Among 8 crystals that contain rubidium, the question is which has a mean nearest-neighbour distance of 3.41 Å, within 0.04 Å. To answer it, candidates are calculated in turn with PET-MAD-S 1.6 in UPET 0.3.1. Each candidate's mean atomic mass is known from the start and appears in the following table.

| candidate | structure | mean atomic mass (u) |
|---|---|---|
| RbHgBr3 | cubic perovskite | 105.15 |
| Rb4Cd2CS2 | P4/mmm | 71.42 |
| CsRbPb2I6 | P4/mmm | 139.42 |
| Rb2Sn2H5Br | P4/mmm | 49.33 |
| RbGeCl3 | P2_1/m | 52.89 |
| Rb3KBi8 | P-4m2 | 163.95 |
| RbGaCuN2 | P-4m2 | 49.35 |
| Rb2PtCl4 | P4/mmm | 72.55 |

For crystals that contain rubidium, previous results suggest a simple guide: where the mean atomic mass is higher, the mean nearest-neighbour distance is mostly larger as well. The candidates are picked with this in mind.

First calculated is RbHgBr3, and the result is 3.01 Å. That is too low, so the next candidate has a higher mean atomic mass: CsRbPb2I6, with 139.42 u. It gives 3.42 Å. This is close enough to 3.41 Å, so this crystal is the answer to the search.